Finding a crystal with a given effective hole mass among crystals with the wurtzite structure

Take 12 crystals with the wurtzite structure. We look for an effective hole mass of 0.699 mₑ, with a tolerance of 0.010 mₑ. We calculate one crystal after another with LDA in VASP. The table below lists the band gap for each candidate. These values come from earlier calculations.

<table>
<tr><th>candidate</th><th>band gap (eV)</th></tr>
<tr><td>BP</td><td>0.804</td></tr>
<tr><td>ZnO</td><td>0.787</td></tr>
<tr><td>AlAs</td><td>1.633</td></tr>
<tr><td>BAs</td><td>1.049</td></tr>
<tr><td>GaN</td><td>2.113</td></tr>
<tr><td>GaP</td><td>1.300</td></tr>
<tr><td>CuH</td><td>0.587</td></tr>
<tr><td>BN</td><td>4.917</td></tr>
<tr><td>CdSe</td><td>0.474</td></tr>
<tr><td>GaAs</td><td>0.520</td></tr>
<tr><td>AlP</td><td>1.795</td></tr>
<tr><td>AlSb</td><td>0.974</td></tr>
</table>

Among crystals with the wurtzite structure, earlier results link the two properties. A larger band gap mostly comes with a larger effective hole mass. That guides the next choice.

First up is GaAs, which gives 0.090 mₑ. That is too low. So we want a crystal whose band gap is larger. We take BN, with a band gap of 4.917 eV. It gives 0.702 mₑ. That is close enough to the target. This crystal is the one, and it took two runs to find.